**Selecting among films with (110) faces that contain copper by work function**

The question is which of 10 films with (110) faces that contain copper has a work function of 4.93 eV, within 0.05 eV. The work function is calculated with r2SCAN in the unnamed plane-wave code, for one candidate at a time.

For each candidate, the mean nearest-neighbour distance is already known from earlier calculations. The following table gives these values.

| candidate | crystal structure | film | mean nearest-neighbour distance (Å) |
|---|---|---|---|
| AlNiCu(110) | – | 12 Å, Al at the surface | 2.4281 |
| La3InCu6Pd2(110) | – | 7 Å, Pd at the surface | 2.7124 |
| SrCu2Sb2(110) | P4/nmm | 4.5 Å | 2.6675 |
| ScHfCu2(110) | P4/mmm | 4.5 Å | 2.5692 |
| Hf4CuAuPt2(110) | – | 9 Å, Au at the surface | 2.7554 |
| Al2CuIr(110) | Cmme | 10.8 Å | 2.5072 |
| Cu2TeSe(110) | – | 8 Å, Te at the surface | 2.3900 |
| Cu3Au2Sn10(110) | – | 8 Å, Au at the surface | 2.5728 |
| NiCu(110) | P4/mmm | 15.7 Å | 2.4518 |
| Hf2CuPt(110) | P4/mmm | 7.0 Å | 2.7624 |

The choice is guided by earlier results. For films with (110) faces that contain copper, those with a larger mean nearest-neighbour distance mostly show a smaller work function. SrCu2Sb2(110) is the first candidate. Its work function is 3.93 eV. This lies below the target. A crystal with a smaller mean nearest-neighbour distance is tried next: NiCu(110), at 2.4518 Å. The result is 4.90 eV. This crystal fits. Two runs were made in all.